Runs with PBEsol in VASP determine at which pressure the mean nearest-neighbour distance of LaCo5 (P6/mmm) comes to 2.446 Å, within 0.002 Å. The settings open to calculation are 0, 3, 6, 9 and 12 GPa, and no others.

The first run, at 0 GPa, gives 2.494 Å. So far the result is too high, and because pressure usually brings the atoms closer together, the search moves to 6 GPa: 2.467 Å. A straight line through the last two runs reaches the target at about 10.7 GPa. The nearest available setting, 12 GPa, gives 2.445 Å. This is within the tolerance. The search is complete after three runs.